Lattice parameter a of LiCl (rock salt) as a function of pressure

The pressure at which LiCl (rock salt) has a lattice parameter a of 5.0715 Å (tolerance 0.0100 Å) is determined from a series of PBEsol calculations with GPAW 26.7.0. Calculations are available only at 0, 2, 4 and 6 GPa.

An initial calculation at 2 GPa gives 4.9912 Å. The result is too low. The next setting, 0 GPa, was taken on the side indicated by the fact that pressure usually shortens the lattice parameters. It gave 5.0729 Å. This is within the tolerance of the target, and the search ends. An interpolated estimate of the setting for exactly 5.0715 Å is 0.03 GPa.